The question is which of 9 crystals of space group R-3c that contain oxygen has a mean nearest-neighbour distance of 1.5011 Å, within 0.0200 Å. I calculated the mean nearest-neighbour distance for one candidate at a time, with optB88-vdW in SIESTA. For all candidates, the mean atomic mass is known beforehand:

| candidate | mean atomic mass (u) |
|---|---|
| CaCO3 | 20 |
| LaScO3 | 46 |
| CdCO3 | 34 |
| Rh2O3 | 51 |
| ZnCO3 | 25 |
| LaAlO3 | 43 |
| Al2O3 | 20 |
| MgCO3 | 17 |
| YAlO3 | 33 |

Earlier results for crystals of space group R-3c that contain oxygen show that those with a higher mean atomic mass mostly have a larger mean nearest-neighbour distance. I used that to choose among the candidates.

1. The search began with ZnCO3. That gives 1.4726 Å.
2. The result is below the target. I moved to a crystal with a higher mean atomic mass, CdCO3 with 34 u. It comes out at 1.5132 Å.

That matches the target of 1.5011 Å. The search ends with this crystal, after two runs.